Which of 11 crystals of three elements has a band gap of 2.017 eV, within 0.100 eV? The band gap is calculated for one candidate at a time with LDA in VASP. Before these calculations, the structures were relaxed with HSE06.

For each candidate the mean atomic mass is known beforehand:

```
candidate  structure  mean atomic mass (u)
GeSnC2         P-4m2                    54
Mg2GeO4        I-42d                    26
LaTaO4          Pbca                    64
ZnSnO3           R-3                    46
Zn2HgS3           P1                    71
NbBiO4        I4_1/a                    61
ZrSnO4          C2/m                    46
ScBN2           P3m1                    21
CaSnO3           R-3                    41
Y2SeO2        I4/mmm                    58
Zn2HgTe3          P1                   119
```

Among crystals of three elements, a higher mean atomic mass has mostly gone with a smaller band gap in earlier results. The choice of candidates follows this rule. Starting with ZrSnO4, the result is 3.372 eV. Too high, so the search turns to a higher mean atomic mass, choosing Zn2HgS3 (71 u), which gives 0.609 eV. From the last two results, a linear estimate gives a mean atomic mass of about 58 u. The closest candidate left is Y2SeO2 (58 u), which gives 2.025 eV. This crystal meets the criterion, and the search concludes after three runs.